## Searching among sheets that contain tin for a given ionisation energy

Among 11 sheets that contain tin, which one has an ionisation energy equal to 5.286 eV, to within 0.100 eV? We answer this by calculating the ionisation energy of candidates in turn, using PBE0@PBE in GPAW. It should be borne in mind that the atomic positions and cell shapes come from a prior relaxation with rev-vdW-DF2. Earlier calculations have provided the band gap for every candidate. These are collected in the following table.

| candidate | form | band gap (eV) |
|---|---|---|
| GeSnTe2 | single layer | 1.688 |
| ZrSnF6 | 2 layers | 5.997 |
| Sn2BiSb3Te8 | 2 layers | 1.053 |
| PtSn3Se8 | single layer | 2.216 |
| GeSnO2 | single layer | 3.220 |
| SnPS3 | 2 layers | 2.866 |
| SnPbO2 | 4 layers | 2.064 |
| BaSnF4 | 2 layers | 5.167 |
| SnSe | 2 layers | 1.850 |
| SnPbBr4 | single layer | 3.805 |
| PtSnS4 | 2 layers | 2.489 |

In earlier results for sheets that contain tin, those with a larger band gap have mostly had a higher ionisation energy, so we choose candidates with this in mind.

Starting with SnSe, the calculation gives 4.830 eV.

To bring the value up, we move to PtSnS4, whose band gap of 2.489 eV is larger. Its result is 7.011 eV.

The straight line through the last pair of results reaches the target at a band gap of about 1.984 eV. We therefore take SnPbO2, whose band gap is 2.064 eV, and find 5.489 eV.

The search closes without a result. Both the rule used to choose candidates and the values computed so far point to a band gap in the interval from 1.850 eV to 2.064 eV, and no candidate left untested lies in it. Of the crystals examined, SnPbO2 came closest, at 5.489 eV.